### Search over biaxial strain in the (001) plane for a target strain normal to the plane of TiTaNbCo9 (P4mm)

At which biaxial strain in the (001) plane does the strain normal to the plane of TiTaNbCo9 (P4mm) come to 1.1 %, within 0.2 %? I used PBE calculations in GPAW to find out. My runs can be set up at -2, -1, +1 and +2 % and nowhere else.

A first calculation at +1 % gives −1.0 %. The current value is too low. From physics, a crystal that is stretched in a plane usually gets thinner across it. The next setting is therefore −1 %, and there the value is 1.0 %. That result lies close enough to the target of 1.1 %, and the search stops after two runs.